The aim is to find the strain along [111] under uniaxial stress at which the mean nearest-neighbour distance of CdS (zinc blende) comes to 2.5953 Å, within 0.0005 Å, using RPBE calculations in ABINIT 10.8.3. The accessible settings are limited to -0.75, 0, +0.75 and +1.5 %, and no intermediate values can be run.

Starting at 0 %, the result is 2.6014 Å.

Physically, stretching a crystal usually moves its atoms apart. The value so far being too high, the next run uses -0.75 % and produces 2.5954 Å.

That result lies within the tolerance, so the search stops here after two runs.